The question is which biaxial strain in the (0001) plane brings the strain normal to the plane of PtRh (R-3m) to -1.26 %, within 0.10 %. Runs with PBEsol in the unnamed code are used to find it. The search is restricted to -1.6, -0.8, +0.8 and +1.6 %, since runs are possible at these settings alone.

The first run, at +0.8 %, gives -0.65 %. It is known that a crystal that is stretched in a plane usually gets thinner across it. With the current value too high, this fixes the side on which the next setting lies. The run at +1.6 % gave -1.26 %. The target was -1.26 %, and this result lies within the tolerance. The search therefore ends.